We sought the strain along [001] under uniaxial stress at which the volume per atom of Mg2SiSnN4 (I-4) reached 12.15 Å³ to within 0.01 Å³, using PBEsol calculations in Quantum ESPRESSO 7.5. The available runs covered -2, -1, 0, +1 and +2 % and no other settings.

The first run, at −1 %, gave 12.18 Å³. So far the value had been too high. As stretching a crystal usually gives it more volume, the search continued at −2 %, where the result was 12.15 Å³. It was within the tolerance, so the search stopped there.